Finding the thickness of a film with (100) faces that gives WGe2 (I4/mmm) a target mean nearest-neighbour distance

At which thickness of a film with (100) faces does the mean nearest-neighbour distance of WGe2 (I4/mmm) reach 2.6421 Å, within 0.0040 Å? You answer this with SevenNet-0 calculations in SevenNet. You can run the calculation only at 5, 8.3, 11.6 and 14.9 Å.

Run one uses 8.3 Å and returns 2.6159 Å. That is too low, and one run does not show which way to go, so the second run uses 11.6 Å. It gives 2.6273 Å.

The direction is right and the step too small. A run at 14.9 Å, further on, gives 2.6414 Å. This lies within the tolerance, so the search stops.